At which share of In replaced by Ga does the mean nearest-neighbour distance of In4Te2SeS (single layer) reach 2.497 Å, within 0.010 Å? You answer this with PBE calculations in the unnamed code. For this task, you pick your runs from 0, 25, 50, 75 and 100 % and from nothing else.

You start at 75 % and obtain 2.534 Å.

Too high, and with only one point you cannot tell the direction. The next run, at 50 %, gives 2.548 Å.

The last step went the wrong way, so the next run goes to the other side, to 100 %. It gives 2.493 Å.

The value is within the tolerance, and the search ends after three runs.